# Identifying which of the crystals that contain yttrium meets a set volume per atom

This search looked for a crystal among 9 crystals that contain yttrium whose volume per atom was 22.4 Å³ to within 0.5 Å³. Each candidate was calculated separately with SevenNet-l3i5 in SevenNet 0.13.0. Values of mean atomic mass, available in advance for all candidates, are listed here.

```json
[
  {"candidate": "Y6ScGaN8", "structure": "C2/m", "mean atomic mass (u)": 47.5},
  {"candidate": "Y2AlGaN4", "structure": "P3m1", "mean atomic mass (u)": 41.3},
  {"candidate": "YAgSb2", "structure": "P4/nmm", "mean atomic mass (u)": 110.1},
  {"candidate": "YSc2AlN4", "structure": "P2/m", "mean atomic mass (u)": 32.7},
  {"candidate": "LuYGe2O7", "structure": "C2", "mean atomic mass (u)": 47.4},
  {"candidate": "YAlGa2O6", "structure": "R3", "mean atomic mass (u)": 35.1},
  {"candidate": "Y2ZnPt", "structure": "P4/mmm", "mean atomic mass (u)": 109.6},
  {"candidate": "LuY", "structure": "WC type", "mean atomic mass (u)": 131.9},
  {"candidate": "YAl2Ni", "structure": "Cmcm", "mean atomic mass (u)": 50.4}
]
```

For crystals that contain yttrium, earlier results indicated that volume per atom mostly rose with mean atomic mass, with a higher mean atomic mass giving a larger volume per atom. Candidates were chosen accordingly.

Starting with YAgSb2, the result was 24.8 Å³. The result was above the target, so the next candidate had a lower mean atomic mass. This was Y2ZnPt (109.6 u), which gave 22.4 Å³. With a result within the tolerance around the target of 22.4 Å³, this crystal was taken as the match after two runs.